# Which of the crystals that contain antimony has the wanted maximum zone-centre phonon frequency without LO shift

Problem: find a crystal among 10 crystals that contain antimony with a maximum zone-centre phonon frequency without LO shift of 311.22 cm⁻¹, within 10.00 cm⁻¹. Method: calculate the maximum zone-centre phonon frequency without LO shift with PET-MAD-S 1.6 in UPET 0.3.1, candidate by candidate.

From earlier calculations we know the bulk modulus of each candidate. These values are collected below.

```
candidate          bulk modulus (GPa)
AlIn4Sb3P2 (R3m)                51.06
Na3Li3Sb2 (P3m1)                21.08
Ga6Sb3AsP2 (Pm)                 58.94
Ga4SbAsP2 (Cm)                  64.90
NaScBi2Sb2 (Amm2)               33.17
ScGaSb2 (R-3m)                  63.40
LiTa2SbN4 (I-4m2)              206.87
Ga4SbAs4N (R3m)                 66.60
Ga6Sb3As2P (Cm)                 57.37
Ga2InSbAs2 (Imm2)               54.26
```

For crystals that contain antimony, earlier results show that bulk modulus and maximum zone-centre phonon frequency without LO shift mostly rise together: a higher bulk modulus usually means a higher maximum zone-centre phonon frequency without LO shift. The choice follows from this.

For the first candidate, Ga6Sb3As2P, the calculation gives 326.37 cm⁻¹.

Too high. A lower bulk modulus should help, so the next candidate is AlIn4Sb3P2, with a bulk modulus of 51.06 GPa. It gives 318.00 cm⁻¹.

Since this result lies within the tolerance, this crystal is the one sought.